Worked example: choosing from crystals of space group R3 that contain oxygen by band gap

Worked exercise: from a list of 11 crystals of space group R3 that contain oxygen, identify one with a band gap of 3.3 eV, give or take 0.1 eV. The calculations use WC in SIESTA and are done one by one. All geometries were taken from earlier relaxations with PBE. The table lists the candidates together with their mean atomic masses, which are already known.

```
candidate  mean atomic mass (u)
Al2GaInO6                 33.45
LuIn3O6                   61.54
ScAl2GaO6                 26.46
ScAl2InO6                 30.97
ScIn3O6                   48.54
LuAl3O6                   35.19
FeNi2SbO6                 39.10
MgTi2ZnO6                 28.14
Al3BiO6                   38.59
AlIn3O6                   46.74
AlBi3O6                   74.99
```

In earlier results for crystals of space group R3 that contain oxygen, those with a higher mean atomic mass have mostly had a smaller band gap, so we choose candidates with this in mind. For the first candidate, LuIn3O6, we obtain a band gap of 1.6 eV. Since the value is too low, we choose AlIn3O6, with a lower mean atomic mass of 46.74 u, and obtain 1.4 eV. Against expectation, AlIn3O6 moves us away from the target, so the mean atomic mass alone cannot guide the choice. We go on. To bring the value up, we move to ScAl2GaO6, whose mean atomic mass of 26.46 u is lower. Its result is 4.3 eV. A linear estimate from the last two results points to a mean atomic mass of roughly 33.45 u. Among those not yet tried, Al2GaInO6 lies nearest with 33.45 u, and we obtain 2.9 eV. A straight line through the last two results puts the target at a mean atomic mass of about 31.45 u. Of the candidates left, ScAl2InO6 (30.97 u) comes nearest, and it gives 3.3 eV. This crystal is therefore the one we wanted, found after five runs.